## Screening crystals of space group P4/mmm by transverse speed of sound

The question is which of 13 crystals of space group P4/mmm has a transverse speed of sound of 2.465 km/s, within 0.060 km/s. The transverse speed of sound is calculated for one candidate at a time with PET-OMat-S in UPET.

Below, the candidates are listed with their mean nearest-neighbour distance, taken from earlier calculations.

```
candidate    mean nearest-neighbour distance (Å)
FeNiAu2                                    2.711
Ti4Al3CoCu8                                2.569
MnAl2                                      2.507
Mn6GaGe                                    2.576
La2In8Co                                   3.080
Mn4In5Ni                                   2.826
TiCo6W                                     2.523
CoRuSi2                                    2.458
TiMo3                                      2.733
TiRu2W                                     2.651
Mn2Co2N                                    2.019
La2TiGaO6                                  2.125
BePbS2                                     2.742
```

Earlier results for crystals of space group P4/mmm show that those with a larger mean nearest-neighbour distance mostly have a lower transverse speed of sound. This guides the choice of the next candidate. I start with La2In8Co, which gives 2.023 km/s. That is too low, so the next candidate should have a smaller mean nearest-neighbour distance: BePbS2, with 2.742 Å. It gives 2.439 km/s. This is the crystal that was looked for, so the search ends here.